The biaxial strain in the (0001) plane at which the minimum direct gap of MgZnO2 (R-3m) reaches 3.26 eV, within 0.01 eV, is sought here by calculations with LDA in VASP 6.6.1. The settings considered here are restricted to -1.5, -1, -0.5 and 0 %.

At 0 %, a value of 3.19 eV is obtained. The first calculation used the setting at one end of the range and gave a value below the target. The search was accordingly restricted to the remaining side, where -1 % yielded 3.26 eV. This lies within the tolerance, and the search was concluded after two runs.